Finding the biaxial strain in the (0001) plane at which Al2AsP (R3m) reaches a set volume per atom

Question: at which biaxial strain in the (0001) plane does the volume per atom of Al2AsP (R3m) reach 21.49 Å³, within 0.03 Å³? I answer it with PBEsol calculations in VASP 6.6.1. I can only run the calculations at -1, -0.5, 0, +0.5 and +1 %.

First run at 0 %: 21.66 Å³. The value so far is too high. Since stretching a crystal usually gives it more volume, I moved to -1 %, which gives 21.36 Å³. Drawing a straight line through the last two results, I expect the target near -0.57 %. I run the closest setting, -0.5 %, and get 21.51 Å³. The result matches the target of 21.49 Å³ closely enough, so I end the search.